**Finding a target band gap among crystals that contain nitrogen**

The goal is a crystal with a band gap of 1.64 eV. A deviation of up to 0.20 eV is accepted. There are 11 crystals that contain nitrogen to choose from. We calculate them one by one with HLE17 in VASP. The crystal structures had been relaxed with HSE06 before these calculations. The known mean atomic mass of the candidates is as follows.

| candidate | structure | mean atomic mass (u) |
|---|---|---|
| SrZrN2 | R-3m | 51.71 |
| GaN | zinc blende | 41.87 |
| BN | wurtzite | 12.41 |
| ScN | zinc blende | 29.48 |
| AlN | wurtzite | 20.49 |
| ScBN2 | P3m1 | 20.95 |
| Sc3Ga5N8 | I-4m2 | 37.22 |
| CaHfN2 | P4/nmm | 61.65 |
| HfPbN2 | P4/nmm | 103.43 |
| TaNO | P2_1/c | 70.32 |
| YN | rock salt | 51.46 |

Earlier work on crystals that contain nitrogen shows a trend. A higher mean atomic mass mostly comes with a smaller band gap. The next candidate is chosen with this in mind.

The first candidate is Sc3Ga5N8. Its band gap comes out at 2.68 eV.

This lies above the target. We therefore try YN, whose mean atomic mass is higher, at 51.46 u. Its result is 0.74 eV.

By a straight line through the last two results, the target needs a mean atomic mass of about 44.85 u. We pick GaN, whose mean atomic mass of 41.87 u is closest. It gives 2.30 eV.

The search ended without a match. The results so far and the search rule place the wanted crystal at a mean atomic mass between 41.87 u and 51.46 u. No untried candidate falls in that range. The closest result was that of GaN, at 2.30 eV.